The task is to find a biaxial strain in the (001) plane for Sn (I4_1/amd). At that biaxial strain in the (001) plane, the volume per atom should be 28.4 Å³, within 0.1 Å³. Calculations with PET-MAD-S 1.6 in UPET answer this. The settings at which a calculation may be performed are restricted to -2, -1, 0, +1 and +2 %.

At 0 %, the first run yields 27.6 Å³.

So far the result was too low. It is known that stretching a crystal usually gives it more volume. That pointed to +2 % as the next setting. The run gave 28.3 Å³.

The value is close enough to the target. No further runs are needed.